This section searches 10 crystals that contain gallium for a density of 10.679 g/cm³, with a tolerance of 0.300 g/cm³. Each candidate is calculated in turn with RPBE using SIESTA. For all candidates, the mean atomic mass is already available, as listed below.

```json
[
  {"candidate": "LaAlGaAu3 (P2/m)", "mean atomic mass (u)": 137.8},
  {"candidate": "Zn4GaAuOs2 (R-3m)", "mean atomic mass (u)": 113.6},
  {"candidate": "GaAs (wurtzite)", "mean atomic mass (u)": 72.3},
  {"candidate": "AlGa3P4 (R3m)", "mean atomic mass (u)": 45.0},
  {"candidate": "Ga3SbAs2 (P3m1)", "mean atomic mass (u)": 80.1},
  {"candidate": "Al11Ga (Amm2)", "mean atomic mass (u)": 30.5},
  {"candidate": "GaIn2As2P (P3m1)", "mean atomic mass (u)": 80.0},
  {"candidate": "AlGa3Sb4 (R3m)", "mean atomic mass (u)": 90.4},
  {"candidate": "NbGaC2 (P6_3mc)", "mean atomic mass (u)": 46.7},
  {"candidate": "GaInTe2 (P4/mmm)", "mean atomic mass (u)": 109.9}
]
```

Earlier results for crystals that contain gallium show that those with a higher mean atomic mass mostly have a higher density. This guides the choice of candidates. The search starts with GaAs, whose density comes out as 4.798 g/cm³. To raise the value, the next candidate is LaAlGaAu3, with a higher mean atomic mass of 137.8 u. Its result is 10.887 g/cm³. This is the crystal that was looked for, and the search ends.